**Search over strain along [110] under uniaxial stress for the target transverse strain of ZrHfO4 (P-4m2)**

Target: a transverse strain of -0.16 % for ZrHfO4 (P-4m2), tolerance 0.03 %. Variable: strain along [110] under uniaxial stress. Calculations: PET-OMat-S+D3(BJ) in UPET 0.3.1. The set of permitted settings is -1.6, -0.8, +0.8 and +1.6 %. Runs outside this set are not possible.

Run 1 at -0.8 %: 0.17 %.

A crystal that is stretched in one direction usually shrinks across it. With the value too high, this points to +0.8 % as the next setting. Result: -0.15 %.

This is within tolerance of the target, and the search ends.